## What biaxial strain in the (001) plane gives SiO2 (Ima2) the wanted volume per atom

I search for the biaxial strain in the (001) plane that gives SiO2 (Ima2) a volume per atom of 18.23 Å³ (tolerance 0.03 Å³), calculating with PBEsol in VASP. My calculations are restricted to 0, +0.5, +1 and +1.5 %, so the answer has to come from those runs.

I start at +1 %, which gives 18.63 Å³.

The value so far is too high. Since stretching a crystal usually gives it more volume, I moved to 0 %, which gives 18.21 Å³. This is close enough to 18.23 Å³, and the search ends.